Objective: one of 9 crystals of two elements with a c-axis Drude plasma energy of 5.878 eV, to within 0.100 eV. Method: optB86b-vdW in VASP 6.6.1, one candidate per run. Earlier calculations give the Fermi velocity of each candidate:

\begin{tabular}{lrr}
\hline
candidate & structure & mean Fermi velocity (×10⁵ m/s) \\
\hline
TaB2 & P6/mmm & 8.72 \\
NbIr & P4/mmm & 6.14 \\
NiCu & P4/mmm & 2.92 \\
AlNi & CsCl type & 7.46 \\
VB2 & P6/mmm & 4.84 \\
MoB2 & P6/mmm & 6.32 \\
ZnNi & P4/mmm & 7.75 \\
CuIr & P4/mmm & 3.29 \\
NiW & P4/mmm & 4.21 \\
\hline
\end{tabular}

For crystals of two elements, a higher c-axis Drude plasma energy is mostly found together with a higher Fermi velocity, according to earlier results. Candidates are chosen accordingly. The search starts with MoB2: 8.790 eV. Since the result is too high, the next candidate has a lower Fermi velocity. NiCu, with 2.92 ×10⁵ m/s, gives 5.243 eV. A straight line through the last two results places the target at a Fermi velocity of about 3.53 ×10⁵ m/s. The closest remaining candidate is CuIr (3.29 ×10⁵ m/s), which gives 5.946 eV. This crystal is therefore identified as the one sought, and no further candidates are examined.